This section looks for the pressure at which the lattice parameter c of AgW3 (Cmmm) is 9.209 Å, within 0.003 Å. All runs use EAM in LAMMPS. The accessible settings are limited to 0, 1.5, 3 and 4.5 GPa, and no intermediate values can be run.

A first run at 0 GPa yields 9.276 Å.

At this stage the value is too high. Given that pressure usually shortens the lattice parameters, 1.5 GPa is the setting to try next, and it gives 9.254 Å.

A straight line through the last two runs reaches the target at about 4.6 GPa. The nearest available setting is 4.5 GPa, which gives 9.211 Å.

Here the result falls within the tolerance, which concludes the search.